Goal: find among 9 crystals that contain molybdenum a crystal whose density is 9.4 g/cm³, within 0.2 g/cm³. Each candidate was calculated separately with GFN1-xTB in tblite 0.8.0.

The mean atomic mass was already known for every candidate and is listed below.

```
candidate   structure  mean atomic mass (u)
W3MoSe8          Cmcm                106.60
NbMo3Se4S4       P3m1                 68.74
NbMo3Se7S        P3m1                 80.47
Ti3MoC4        I4/mmm                 35.95
TaMo3Se8         Imm2                 91.71
Nb2Mo2SeS7       P3m1                 56.76
W2MoS9           Cmmm                 62.68
Ti3MoN4          Pmmm                 36.95
W3MoSe8          Pmm2                106.60
```

Among crystals that contain molybdenum, a higher mean atomic mass had mostly gone with a higher density in earlier results, and we chose candidates accordingly.

For W2MoS9, the first candidate, the result was 3.8 g/cm³. This was too low, so a crystal with a higher mean atomic mass came next: W3MoSe8 (Cmcm), whose mean atomic mass is 106.60 u. It gave 9.3 g/cm³. That matched the target of 9.4 g/cm³, and no further crystals were checked.